Goal: the pressure at which TiSi2 (Fddd) has a volume per atom of 13.030 Å³, within 0.060 Å³. Calculations with LDA in Quantum ESPRESSO 7.5. Runs are possible only at 0, 4, 8 and 12 GPa.

At 8 GPa the result is 12.897 Å³. The result so far is too low, and pressure lowers the volume per atom. 0 GPa is therefore next and gives 13.505 Å³. Target between 0 GPa and 8 GPa, so a run at 4 GPa: 13.182 Å³. Between 4 GPa and 8 GPa the result crosses the target of 13.030 Å³, but both miss the tolerance, and there is no setting between them. Best result: 12.897 Å³, for 8 GPa. A straight line between the two reaches the target near 6.1 GPa.